**Which of the crystals of two elements has the wanted minimum direct gap**

Among 11 crystals of two elements, we want one with a minimum direct gap of 5.50 eV, give or take 0.10 eV. The calculations use PBEsol+D3(BJ) in GPAW 26.7.0 and treat one candidate per run. All structures were first relaxed with PBE+D3(BJ) and then used as they were.

The following table gives the known mean atomic mass of each candidate.

| candidate | structure | mean atomic mass (u) |
|---|---|---|
| PbI2 | P6_3mc | 153.7 |
| AlBr3 | C2/m | 66.7 |
| CdBr2 | P-3m1 | 90.7 |
| InTe | P6_3/mmc | 121.2 |
| GaN | rock salt | 41.9 |
| GaSe | P-6m2 | 74.3 |
| HgO | Pnma | 108.3 |
| SnO | Cmc2_1 | 67.4 |
| GaN | wurtzite | 41.9 |
| AuI | P4_2/ncm | 161.9 |
| H2O | I4_1/amd | 6.0 |

Among crystals of two elements, a higher mean atomic mass has mostly gone with a smaller minimum direct gap in earlier results, and the search uses this to choose the next candidate.

We start with PbI2, which gives 2.07 eV. The target lies above this result, so the search continues with GaN (wurtzite), which has a lower mean atomic mass of 41.9 u. It yields 1.91 eV. The result for GaN (wurtzite) moved away from the target, against the rule of thumb, so the mean atomic mass is not all that counts. The search goes on. Since the value is too low, we pick H2O, whose mean atomic mass is lower at 6.0 u. The calculation gives 5.51 eV. This is the crystal the search was looking for.